## Searching among crystals that contain nickel for a target volume per atom

The task is to find, among 11 crystals that contain nickel, a crystal with a volume per atom of 12.6 Å³, within 0.3 Å³. Candidates are calculated one after another with MACE-MPA-0 in MACE.

For all candidates, the mean atomic mass is known in advance:

| candidate | structure | mean atomic mass (u) |
|---|---|---|
| HfAlNi6 | P4/mmm | 69.70 |
| Co6Ni5Rh | P3m1 | 62.50 |
| NbNi4 | I4/m | 65.54 |
| LuCo4Ni | P-6m2 | 78.23 |
| In2NiAu | P2/m | 121.33 |
| Ni2PdPt | Cmmm | 104.72 |
| CoNi2Cu3Sn2 | Pm | 75.55 |
| NiPd2Ir5Si8 | Cm | 91.08 |
| Y2TiNiO6 | P4/mmm | 38.04 |
| Co2NiPtSi8 | C2/m | 49.69 |
| AlNi2AuSb2 | R3m | 97.48 |

Among crystals that contain nickel, a higher mean atomic mass has mostly been found together with a larger volume per atom in earlier results. The search makes use of this. The search opens with Co6Ni5Rh. Its volume per atom is 11.3 Å³. Too low. We move to a higher mean atomic mass and take CoNi2Cu3Sn2, whose mean atomic mass is 75.55 u. The result is 13.5 Å³. A linear estimate from the last two results suggests a mean atomic mass of about 70.21 u. The closest remaining candidate is HfAlNi6, at 69.70 u, which yields 12.1 Å³. The search is therefore concluded without a crystal that meets the target of 12.6 Å³. On the evidence collected and by the search rule, the mean atomic mass of the wanted crystal should lie between 69.70 u and 75.55 u. No candidate that has not yet been computed lies in this range. Of the crystals examined, HfAlNi6 came closest, with 12.1 Å³.